For Ca2PI (R-3m), we search for the pressure that gives a minimum direct gap of 1.283 eV, within 0.020 eV. Each run uses PBEsol in FLEUR MaX-R8.1. The workflow accepts only 0, 2, 4 and 8 GPa as settings, so the answer has to come from this list.

Starting at 0 GPa, we obtain 1.757 eV. Our first run sits at an extreme setting, and its value comes out too high. Only settings on one side remain, so we try 2 GPa next, which gives 1.622 eV.

The linear estimate from the last two runs points to about 7.0 GPa, so we run the nearest setting, 8 GPa, and get 1.292 eV. That is close enough to the target of 1.283 eV, and the search ends.

All runs from this page appear in the following table in the order in which they were made.

```json
[
  {"pressure (GPa)": 0, "minimum direct gap (eV)": 1.757},
  {"pressure (GPa)": 2, "minimum direct gap (eV)": 1.622},
  {"pressure (GPa)": 8, "minimum direct gap (eV)": 1.292}
]
```